Calculations with PBEsol in the unnamed code are used to identify which of 10 crystals of three elements has a longitudinal speed of sound of 7.30 km/s, to within 0.20 km/s. They are done one candidate at a time. For all candidates, the mean atomic mass is known in advance:

| candidate | structure | mean atomic mass (u) |
|---|---|---|
| VSiC2 | R3m | 25.8 |
| Si3Sn3N8 | Cc | 39.5 |
| VMoN2 | P-6m2 | 43.7 |
| In4Bi3As | P-43m | 145.1 |
| NbMoN2 | P-6m2 | 54.2 |
| Ti6SiGe2 | P-62m | 51.2 |
| In2SbAs | P-4m2 | 106.6 |
| CdBiO3 | R3 | 73.9 |
| In2SbAs | Pmm2 | 106.6 |
| LuWO4 | Cmmm | 70.5 |

Since earlier results for crystals of three elements show that a higher mean atomic mass mostly comes with a lower longitudinal speed of sound, the candidates are chosen with this in mind.

The search opens with In4Bi3As. Its longitudinal speed of sound is 2.96 km/s. Since the value lies below the target, CdBiO3 follows, with its lower mean atomic mass of 73.9 u. It yields 4.31 km/s. This is too low, so a crystal with a lower mean atomic mass is chosen next: Si3Sn3N8, with a mean atomic mass of 39.5 u. It gives 7.01 km/s. The result falls short of the target. The next candidate therefore has a lower mean atomic mass: VSiC2 (25.8 u), which gives 9.25 km/s. The rule guiding the search and the values computed so far both point to a mean atomic mass from 25.8 u to 39.5 u. Every candidate not yet tried lies outside this interval. The search therefore ends after four runs, with Si3Sn3N8 closest at 7.01 km/s.